Calculations with VASP, using PBE+D3(BJ), are employed to determine the pressure at which the mean nearest-neighbour distance of MgSnO2 (Pm) equals 2.0311 Å to within 0.0010 Å. Calculations are, however, available only at 0, 2.5, 5 and 7.5 GPa, so the answer must be drawn from these settings alone.

The first run, at 5 GPa, gives 2.0212 Å. 0 GPa is the setting taken next. The reasoning is straightforward: the value is at present too low, and pressure usually brings the atoms closer together. At 0 GPa the calculation gives 2.0419 Å. Taking the last two results to lie on a straight line gives an estimate of about 2.6 GPa, and the run is made at the nearest available setting, 2.5 GPa. It gives 2.0308 Å. The target of 2.0311 Å is reached at 2.5 GPa, with a value of 2.0308 Å, after three runs.